### Pressure needed to reach a target maximum zone-centre phonon frequency without LO shift in HfTiPb2O6 (I4mm)

The task is to find the pressure at which HfTiPb2O6 (I4mm) has a maximum zone-centre phonon frequency without LO shift of 840.5 cm⁻¹, to within 3.0 cm⁻¹. The calculations use r2SCAN in the unnamed plane-wave code. For this question, results exist at 0, 2.5, 5 and 7.5 GPa only.

We begin at 0 GPa, where the calculation gives 816.2 cm⁻¹. Run one used an extreme setting and fell short of the target. With only one direction left to try, 5 GPa came next and gave 850.5 cm⁻¹. From the last two runs, a linear estimate places the target at roughly 3.5 GPa. The next run is at 2.5 GPa, the closest available setting, and yields 833.6 cm⁻¹. The search ends without a match. Settings 2.5 GPa and 5 GPa sit next to each other and their results enclose 840.5 cm⁻¹, yet both fall outside the tolerance. The best available choice is 2.5 GPa, giving 833.6 cm⁻¹, and a straight line between the two results would reach the target near 3.5 GPa.

For reference, the runs described in this section are listed below in the order they were performed.

```
pressure (GPa)  max. phonon at Γ, no LO shift (cm⁻¹)
0                                              816.2
5                                              850.5
2.5                                            833.6
```